### Matching a wanted Debye temperature within crystals that contain oxygen

The goal is a crystal with a Debye temperature of 514.8 K. A deviation of up to 20.0 K is accepted. There are 16 crystals that contain oxygen to choose from. We calculate them one by one with SevenNet-0+D3(BJ) in SevenNet. For all candidates, the mean atomic mass is known in advance. It is given below.

```json
[
  {"candidate": "YAlO3", "structure": "Imma", "mean atomic mass (u)": 32.8},
  {"candidate": "Al3InO6", "structure": "R3", "mean atomic mass (u)": 29.2},
  {"candidate": "SiSn3O8", "structure": "P2", "mean atomic mass (u)": 42.7},
  {"candidate": "ZrHfGe2O8", "structure": "I-4m2", "mean atomic mass (u)": 45.2},
  {"candidate": "KLaHf2O6", "structure": "Pmm2", "mean atomic mass (u)": 63.1},
  {"candidate": "YAgSO", "structure": "Pmm2", "mean atomic mass (u)": 61.2},
  {"candidate": "SiCO4", "structure": "C222_1", "mean atomic mass (u)": 17.3},
  {"candidate": "Ba3Zr2HfO9", "structure": "P4/mmm", "mean atomic mass (u)": 61.1},
  {"candidate": "LiSn2BiO6", "structure": "P4/mmm", "mean atomic mass (u)": 54.9},
  {"candidate": "Ba3HfSn2O9", "structure": "P4/mmm", "mean atomic mass (u)": 64.8},
  {"candidate": "K2BaMgP2O8", "structure": "P-3m1", "mean atomic mass (u)": 30.7},
  {"candidate": "NaYSO", "structure": "Pmm2", "mean atomic mass (u)": 40.0},
  {"candidate": "ScAlGa2O6", "structure": "R3", "mean atomic mass (u)": 30.7},
  {"candidate": "SiSnPb2O8", "structure": "Cmm2", "mean atomic mass (u)": 57.4},
  {"candidate": "ScTaSiGeO8", "structure": "I-4m2", "mean atomic mass (u)": 37.9},
  {"candidate": "Zr2N2O", "structure": "I4/mmm", "mean atomic mass (u)": 45.3}
]
```

Among crystals that contain oxygen, earlier results link a higher mean atomic mass to a lower Debye temperature in most cases. This guides the search.

1. For LiSn2BiO6, the first candidate, the Debye temperature is 464.7 K.
2. Since the result is too low, Zr2N2O comes next. Its mean atomic mass of 45.3 u is lower. The calculation gives 311.9 K.
3. The calculation for Zr2N2O moved away from the target. So the rule based on the mean atomic mass does not always hold. The search proceeds. Since the result is too low, Al3InO6 comes next. Its mean atomic mass of 29.2 u is lower. The calculation gives 699.0 K.
4. From the last two results, a linear estimate gives a mean atomic mass of about 36.9 u. Among the remaining crystals, ScTaSiGeO8 is nearest, at 37.9 u. The calculation gives 584.8 K.
5. The last two results define a straight line. It meets the target at a mean atomic mass of about 43.2 u. SiSn3O8, at 42.7 u, is nearest among those left. It yields 548.2 K.
6. By a straight line through the last two results, the target needs a mean atomic mass of about 47.1 u. We pick ZrHfGe2O8, whose mean atomic mass of 45.2 u is closest. It gives 522.7 K.

The crystal matches the target within the tolerance. The search ends.